## Setting the effective hole mass of WMoSe2S2 (Cm) by biaxial strain in the (100) plane

The aim here is to find the biaxial strain in the (100) plane at which WMoSe2S2 (Cm) has an effective hole mass of 0.821 mₑ, give or take 0.008 mₑ. Each run uses r2SCAN+rVV10 in VASP. The structures used here had been relaxed beforehand with a different method, r2SCAN+D3(BJ). Runs can be done only at -1.5, -0.75, 0, +0.75 and +1.5 %, and at no other settings.

At -1.5 %, the first result is 0.873 mₑ.

Run one used an extreme setting, and its value was too high. That leaves settings on one side only, and -0.75 % comes next, giving 0.824 mₑ.

Close enough to 0.821 mₑ, so no further runs are needed.